### Selection of a crystal by electron affinity from sheets that contain sulfur

Calculations with r2SCAN+D4 in VASP are made for one candidate at a time, to find which of 11 sheets that contain sulfur has an electron affinity of 4.7 eV within 0.1 eV. The crystal structures had been relaxed beforehand with PBE+D3(BJ). For each candidate, the band gap from earlier calculations is shown in the table.

| candidate | form | band gap (eV) |
|---|---|---|
| GaS | 4 layers | 2.022 |
| In3TeSeS | single layer | 1.963 |
| SI2O6 | 2 layers | 2.302 |
| Al2SeS | 4 layers | 1.754 |
| Bi4Se5S | 2 layers | 0.750 |
| MgAl2S4 | 2 layers | 2.528 |
| Bi4Te3S3 | single layer | 0.723 |
| Ga2SeS | 2 layers | 2.184 |
| Bi2S3 | single layer | 1.456 |
| InS | single layer | 2.335 |
| In2SeS | 2 layers | 1.568 |

Among sheets that contain sulfur, a smaller electron affinity is mostly seen where the band gap is larger, according to earlier results. This guides the selection.

InS is calculated first and yields 4.4 eV.

As the value is too low, GaS is calculated next, its band gap being smaller at 2.022 eV. The result is 3.9 eV.

Against the rule of thumb, the result for GaS lies further from the target, so other factors besides the band gap must play a role. The search continues. As the value is too low, Bi2S3 is calculated next, its band gap being smaller at 1.456 eV. The result is 5.2 eV.

From a linear estimate through the last two results, the target corresponds to a band gap of about 1.674 eV. The closest remaining candidate is Al2SeS, with 1.754 eV, which yields 4.1 eV.

Linear estimation from the last two results gives a band gap of about 1.591 eV. The nearest remaining candidate, In2SeS (1.568 eV), is calculated and gives 4.6 eV.

This crystal matches the target of 4.7 eV, and the search is stopped.